Which of 10 crystals of space group R3m has an effective hole mass of 1.385 mₑ, within 0.080 mₑ? The effective hole mass is calculated for one candidate at a time with r2SCAN in the unnamed code. Before these calculations, the crystal structures had been relaxed with PBE. The minimum direct gap of each candidate is known from earlier calculations and is listed in the table below.

| candidate | minimum direct gap (eV) |
|---|---|
| ScInCdO4 | 1.64 |
| GeSnTeSe | 0.53 |
| Zn2In2CdO6 | 0.80 |
| Al5Sb2P3 | 0.81 |
| V2MnCoSb2 | 0.36 |
| Zn2Al2CdO6 | 1.06 |
| MgAlInO4 | 3.27 |
| Zn2Ga2CdO6 | 0.75 |
| CdPbSeS | 1.65 |
| HfSi6C7 | 1.57 |

A guide for the search comes from earlier results for crystals of space group R3m. Within this group, a larger minimum direct gap mostly goes with a larger effective hole mass.

Candidate 1 is V2MnCoSb2, giving 0.725 mₑ. The result lies below the target, which points to a larger minimum direct gap. The next candidate is Zn2Al2CdO6, with 1.06 eV, and it gives 1.455 mₑ. This value satisfies the tolerance, and the search among the crystals stops with this one.